The task is to find, among 11 crystals that contain indium, one with a volume per atom of 20.5 Å³, give or take 0.7 Å³. Candidates are calculated one by one with r2SCAN+D3(BJ)-ATM in the unnamed code.

Each candidate comes with a known mean atomic mass, listed here:

| candidate | structure | mean atomic mass (u) |
|---|---|---|
| ScAlIn2N4 | Fmmm | 44.70 |
| In2Cu2SeS3 | C2 | 66.49 |
| Ga3In5Te2Se2S4 | P3m1 | 82.79 |
| In7As6P | R3 | 91.73 |
| Ga5InP6 | Cm | 54.11 |
| In2PN | P-4m2 | 68.66 |
| In4GeSb2Se | I-42m | 106.80 |
| In2Au2SeS3 | C2 | 99.84 |
| GaInSbP | R3m | 84.32 |
| In4TeSeS2 | P3m1 | 91.25 |
| ScAlIn2N4 | Pmmm | 44.70 |

Among crystals that contain indium, a higher mean atomic mass has usually gone hand in hand with a larger volume per atom. That pattern steers the search. For In2Cu2SeS3, the first crystal calculated, the volume per atom is 21.7 Å³. Too high, so we turn to a lower mean atomic mass, choosing Ga5InP6 (54.11 u), which gives 20.9 Å³. That settles it: this is the crystal that meets the target of 20.5 Å³.